The aim is to find, among 8 crystals that contain sulfur, a crystal with a minimum direct gap of 3.183 eV, to within 0.080 eV. Each candidate is calculated in turn with WC in Elk. Before these calculations, all structures were relaxed with r2SCAN. Each candidate's mean atomic mass is known in advance. The table gives it.

| candidate | mean atomic mass (u) |
|---|---|
| LaSCl (P4/nmm) | 69 |
| Cd5PbSe3S3 (P3m1) | 92 |
| BeCdSeS (Pmm2) | 58 |
| Zn5SeS4 (I-4m2) | 53 |
| MgPbS2 (P3m1) | 74 |
| SiS2 (I-42d) | 31 |
| Cd5HgSe3S3 (P3m1) | 91 |
| Sn2SeS3 (R-3m) | 69 |

Guide for the choice: in earlier results for crystals that contain sulfur, crystals with a higher mean atomic mass have mostly had a smaller minimum direct gap. I start with Cd5HgSe3S3, which gives 0.234 eV. That is too low, so I turn to a crystal with a lower mean atomic mass: SiS2, at 31 u. It gives 3.218 eV. That puts it within the tolerance of the target, so this is the crystal sought, found after two runs.